Adjusting the biaxial strain in the (001) plane to obtain a target volume per atom for BAsO4 (I-4)

To locate the biaxial strain in the (001) plane giving a volume per atom of 11.85 Å³ (within 0.04 Å³) for BAsO4 (I-4), a series of optB86b-vdW calculations was run in VASP. The grid of settings comprised -3, -1.5, 0, +1.5 and +3 % only.

The initial setting was 0 %, giving 11.45 Å³. Because stretching a crystal usually gives it more volume, and the result up to that point was too low, +3 % was chosen next. It gave 11.82 Å³. This was within the tolerance, and the search ended.